## Tuning the biaxial strain in the (0001) plane to reach a chosen in-plane stress for MgZnSeS (P3m1)

The exercise asked at which biaxial strain in the (0001) plane the in-plane stress of MgZnSeS (P3m1) reached -2.18 GPa, within 0.20 GPa. Calculations with PBE in VASP were used to answer it. Calculations were limited to the settings -2, -1, +1 and +2 %.

Starting at +1 %, we found 1.01 GPa. At this stage the value was too high. It is known that more stretching needs more tensile stress. The search therefore continued with -1 %, and the result was -1.09 GPa.

A straight line through the last two runs reached the target at about -2.0 %. The nearest available setting was -2 %, which gave -2.24 GPa. This fell within the tolerance, so the search was complete after three runs.